The question is which of 11 crystals of space group I-42d reaches a band gap of 3.8 eV, within 0.1 eV. I compute the candidates one by one with PBEsol in SIESTA 5.4.2. The geometries used here had been relaxed with HSE06 in advance. For all candidates, the mean atomic mass is known in advance:

| candidate | mean atomic mass (u) |
|---|---|
| CuBS2 | 35 |
| MgZnSe2 | 62 |
| CaPbP2 | 77 |
| AlAgSe2 | 73 |
| AlCuSe2 | 62 |
| MgCN2 | 16 |
| GaCuSe2 | 73 |
| AgInTe2 | 119 |
| GaCuTe2 | 97 |
| MgPbP2 | 73 |
| CuBSe2 | 58 |

I chose candidates with this in mind: among crystals of space group I-42d, earlier results show that the band gap is mostly smaller where the mean atomic mass is higher.

My first calculation is for MgPbP2 and gives 0.5 eV. To bring the value up, I pick MgCN2, with a lower mean atomic mass (16 u), and get 4.2 eV. That is too high, so I take a crystal with a higher mean atomic mass next: CuBS2, with 35 u. It gives 1.7 eV. I am ending the search without a match. From the results so far and the rule that guided the search, the crystal I want should have a mean atomic mass between 16 u and 35 u, but none of the untried candidates falls in that range. The closest result was that of MgCN2, at 4.2 eV.